Finding a crystal with a given net spin moment per atom among films with (100) faces

Which of 12 films with (100) faces has a net spin moment per atom of 0.73 μB, within 0.08 μB? We calculate the net spin moment per atom for one candidate at a time, with LDA in SIESTA. Before these calculations we relax all structures with PBE. Earlier work gives us the density of states near the Fermi level for all candidates. The table collects them.

```
candidate	crystal structure	film	DOS within 0.2 eV of the Fermi level (states/eV per atom)
TaVO4(100)	Cmmm	6.6 Å	0.33
Mn2AlAs(100)	P2_1	14.1 Å	0.79
Ni3Pt(100)	C2/m	8.5 Å	1.79
Fe2CoNi(100)	Imm2	3.7 Å	1.23
Fe2Co3Pt(100)	–	8 Å, Pt at the surface	1.18
Fe3Ni2Pt(100)	Cmmm	5.5 Å	1.07
MnCoAs2(100)	Pmn2_1	5.2 Å	0.81
VWMoSi2Ge(100)	–	8 Å, V at the surface	0.81
TiVO4(100)	I-4m2	3.8 Å	0.61
Ru3W3S2O10(100)	–	10 Å, S at the surface	0.45
MnCoSi(100)	Pnma	8.6 Å	0.81
FeCo(100)	–	8 Å, Fe at the surface	1.16
```

Among films with (100) faces, a higher density of states near the Fermi level mostly goes with a larger net spin moment per atom, as earlier results show. This guides our next pick. First we calculate Fe2Co3Pt(100). We get 1.85 μB. The result lies above the target. The next candidate needs a lower density of states near the Fermi level. We take TiVO4(100) (0.61 states/eV per atom) and get 0.11 μB. Too low. MnCoAs2(100) has a higher density of states near the Fermi level, 0.81 states/eV per atom. Its result is 0.78 μB. This crystal meets the target. No further calculation is needed.